Protocol: the pressure needed for a target lattice parameter c of TiSe2 (CdI2 type)

Using SIESTA with vdW-DF-C09, I determine at which pressure the lattice parameter c of TiSe2 (CdI2 type) is 5.7449 Å, to within 0.0200 Å. The protocol allows runs at 0, 1, 2 and 4 GPa and at no other settings.

Run 1 is at 1 GPa. It gives 5.8393 Å. The last run left the value too high. Given that pressure usually shortens the lattice parameters, the next setting should be 2 GPa. With it I get 5.7843 Å. The direction was right, but the step too short. At 4 GPa, further on, the result is 5.7080 Å. Between 2 GPa and 4 GPa there is no further setting to try, and the target of 5.7449 Å falls between their results. Neither is within the tolerance. Closest: 4 GPa, giving 5.7080 Å. Linear estimate for the target: about 3.0 GPa.